The biaxial strain in the (001) plane is varied until the volume per atom of MgSn5O6 (P4mm) lies within 0.02 Å³ of 16.75 Å³. The volume per atom is obtained with CHGNet 0.3.0+D3(BJ) in the chgnet package. Only the settings -1.5, -0.75, 0, +0.75 and +1.5 % are available for calculation.

The search starts at 0 %, which gives 16.66 Å³.

The search has so far given a value that is too low. We used the fact that stretching a crystal usually gives it more volume to choose the next setting. That setting is +1.5 %. The result is 16.80 Å³.

From a straight line through the last two results, the target lies at about +0.96 %. The next run is at +0.75 % and gives 16.74 Å³.

This result matches the target of 16.75 Å³ within the tolerance. The search ends here, after three runs.